Target: a shear modulus of 17 GPa ± 1 GPa, sought among 9 crystals that contain lead. Each candidate is a separate MACE-MPA-0 calculation in MACE 0.3.16. Previous calculations supply the formation energy of each candidate, shown in the table that follows.

```
candidate  structure  formation energy (eV/atom)
Li8SnPbO8       Amm2                      −1.850
CeNi4Pb         Cmmm                      −0.178
CaZr2Pb2      P4/nmm                       0.032
Sn4PbSe5      I4/mmm                      −0.461
Pb6SeS5        P-3m1                      −0.547
ScNbPb2O6       Amm2                      −2.411
SrCa2PbO      P4/mmm                      −1.567
MgPbTeSe         R3m                      −0.737
MgSn2PbO6         R3                      −1.857
```

For crystals that contain lead, earlier results link a higher formation energy to a lower shear modulus in most cases, so candidates were chosen with this in mind.

First candidate: MgPbTeSe, 21 GPa. With the result too high, the next choice is Sn4PbSe5, which has a higher formation energy (−0.461 eV/atom). The calculation gives 20 GPa. The value is above the target, so CeNi4Pb is chosen for its higher formation energy of −0.178 eV/atom. Its result is 40 GPa. The result for CeNi4Pb moved away from the target, against the rule of thumb, so formation energy does not decide the matter on its own. The search continues. To bring the value down, a candidate with a higher formation energy is needed. CaZr2Pb2, whose formation energy is 0.032 eV/atom, gives 17 GPa. This crystal is therefore the one sought, and the search ends here.